Target minimum direct gap: candidates from crystals of four elements

We are looking for a crystal with a minimum direct gap of 2.45 eV, give or take 0.20 eV, among 12 crystals of four elements. Each candidate is calculated in turn with r2SCAN, using GPAW.

The volume per atom of each candidate is known from earlier calculations:

| candidate | structure | volume per atom (Å³) |
|---|---|---|
| AlGaCu2S4 | P-3m1 | 18.920 |
| ZnCd3Se2S2 | P3m1 | 25.460 |
| Sc2AsPO8 | I-4m2 | 11.101 |
| Zn2Hg3Te4Se | Imm2 | 31.338 |
| CdSnPbCl6 | P312 | 28.544 |
| YScInN3 | I4mm | 12.951 |
| Al4In2P5N | Cm | 20.230 |
| TiSnPb2O6 | Pmm2 | 13.213 |
| Sr2NbInO6 | Fm-3m | 13.620 |
| CaMg2CdO4 | Cm | 14.373 |
| Mg2AlAgSe4 | I-42m | 25.503 |
| KLaZr2O6 | I-42m | 13.825 |

Previous results suggest that, for crystals of four elements, the minimum direct gap is mostly smaller where the volume per atom is larger. Candidates are picked with this in mind. A first run on TiSnPb2O6 returns a minimum direct gap of 2.78 eV. That is too high, so a crystal with a larger volume per atom is next: CaMg2CdO4, whose volume per atom is 14.373 Å³. It gives 2.44 eV. That matches the target of 2.45 eV. Search closed after two runs.